This memo describes a search for the biaxial strain in the (0001) plane at which SnC (P6_3mc) has a density of 6.63 g/cm³, with a tolerance of 0.01 g/cm³. The calculations use CHGNet 0.3.0+D3(BJ) in the chgnet package. Calculations are available only at the following settings: -1.6, -0.8, 0, +0.8 and +1.6 %.

The starting point is −0.8 %. The result there is 6.77 g/cm³. The value so far is too high. Since stretching a crystal usually lowers its density, the next run uses +0.8 %, which gives 6.68 g/cm³. Drawing a straight line through the two most recent results gives an estimate of about +1.69 %. At +1.6 %, the nearest setting available, the value is 6.63 g/cm³. This meets the target: at +1.6 %, the value is 6.63 g/cm³. In total, three runs were required.